A transverse speed of sound of 2.732 km/s, within 0.100 km/s, is the target of this search among 11 crystals of space group F-43m. For each candidate, the transverse speed of sound is obtained from a separate PBEsol calculation in Quantum ESPRESSO. For all candidates, the mean atomic mass is available in advance, as listed below.

```
candidate,mean atomic mass (u)
LiTiAlPd,47.1
Y4MgZnS8,50.1
MgZnAl4O8,23.3
Li2AlPt,59.0
CsKNaAlH6,22.8
SiCO4,17.3
BaTaSbO6,59.6
MgZnAl4Se8,59.2
LiHfAlPd,79.7
CsRbPdCl6,59.7
HfSi4GeN8,34.0
```

Earlier results for crystals of space group F-43m show that those with a higher mean atomic mass mostly have a lower transverse speed of sound. This is used to guide the choice of candidates.

1. The calculation of Li2AlPt is carried out first and gives 2.370 km/s.
2. A lower mean atomic mass is sought in the next candidate because the last result lies below the target. This leads to Y4MgZnS8, with 50.1 u, which gives 2.712 km/s.

The search ends here, since this crystal reaches the target of 2.732 km/s within the tolerance after two runs.